Goal: the biaxial strain in the (110) plane where Sn (diamond)'s density comes to 5.73 g/cm³, within 0.01 g/cm³. Calculations are done with GFN1-xTB in tblite. The choice of setting is limited to 0, +0.75, +1.5 and +2.25 %.

We begin at +0.75 % and get 5.68 g/cm³.

So far the value is too low. Since stretching a crystal usually lowers its density, we move to 0 %. The result is 5.73 g/cm³. This meets the target 5.73 g/cm³. No further runs are needed.